The aim is to find the pressure at which the mean nearest-neighbour distance of Si3N4 (I-43d) reaches 1.755 Å, within 0.001 Å. This is determined with MACE-MPA-0 calculations in MACE. Runs are available at 0, 3, 6 and 12 GPa and at no intermediate or further settings.

A first run at 3 GPa results in 1.749 Å.

Because pressure usually brings the atoms closer together, a value that is too low indicates which side to search. The next setting was 0 GPa, and the result was 1.755 Å.

This is sufficiently close to the target of 1.755 Å, so the search ends after two runs.